### Selection from crystals of space group P4/mmm by maximum zone-centre phonon frequency without LO shift

The question was which of 11 crystals of space group P4/mmm has a maximum zone-centre phonon frequency without LO shift of 235.6 cm⁻¹, within 20.0 cm⁻¹. The maximum zone-centre phonon frequency without LO shift was calculated with PBE in CP2K, for one candidate at a time.

Earlier calculations have already provided the volume per atom of every candidate. These values are listed here:

```
candidate,volume per atom (Å³)
Al2NiCu,12.726
HfTaC2,11.627
AgRu3,14.849
TiRu2Mo,14.833
TiNbC2,10.726
Al4CuPt,17.159
HfNbC2,11.875
IrRu,14.101
SrZrTeO2,21.752
CuSn,19.690
TiIn,19.392
```

For crystals of space group P4/mmm, a larger volume per atom has been found in earlier results to go mostly with a lower maximum zone-centre phonon frequency without LO shift. The choice was guided by this.

1. A value of 118.6 cm⁻¹ was obtained for CuSn, the first candidate.
2. Too low, so the search moved to a smaller volume per atom, choosing Al4CuPt at 17.159 Å³. It gave 312.3 cm⁻¹.
3. The last two results, joined by a straight line, reach the target at a volume per atom of about 18.161 Å³. The candidate nearest to this, TiIn (19.392 Å³), gave 226.2 cm⁻¹.

This lies within the tolerance, and the search was stopped after three runs, with this crystal as the result.